At what share of Cl replaced by I is the mean nearest-neighbour distance of LiCl (rock salt) equal to 2.70 Å, within 0.02 Å? We settle this with PBEsol calculations in Quantum ESPRESSO. Only the settings 0, 25, 50, 75 and 100 % can actually be computed here.

The first run, at 25 %, gives 2.67 Å.

The value is too low, and one run alone does not show the direction, so we add a run at 0 %. Result: 2.53 Å.

The last step went the wrong way, and a run at 50 %, on the other side, gives 2.75 Å.

There is no setting that meets the target. It lies between the results for 25 % and 50 %, and neither is close enough. We keep 25 % as the closest, with 2.67 Å, and note that a linear interpolation gives about 34 % for 2.70 Å.